The question was at which pressure the lattice parameter c of FeB4 (Pnnm) would be 2.971 Å, with a tolerance of 0.002 Å. It was answered by runs with RPBE in Quantum ESPRESSO. The runs were restricted to the following settings: 0, 2.5, 5, 7.5 and 10 GPa.

A first calculation at 7.5 GPa yielded 2.982 Å.

The result up to this point was too high. Because pressure usually shortens the lattice parameters, the setting was changed to 10 GPa. This gave 2.972 Å. This met the tolerance, and the search stopped after two runs.